At which strain along [111] under uniaxial stress does the mean nearest-neighbour distance of GaN (rock salt) reach 2.0991 Å, within 0.0006 Å? Calculations with PET-MAD-S 1.6+D3(BJ) in UPET 0.3.1 answer this. Only the settings -0.8, 0, +0.8 and +1.6 % are available for a run, and the search stays within them.

We start at 0 % and obtain 2.1027 Å. The current result is too high. Since stretching a crystal usually moves its atoms apart, the next run moves to -0.8 %, which gives 2.0989 Å. With this value inside the tolerance, no further run is needed.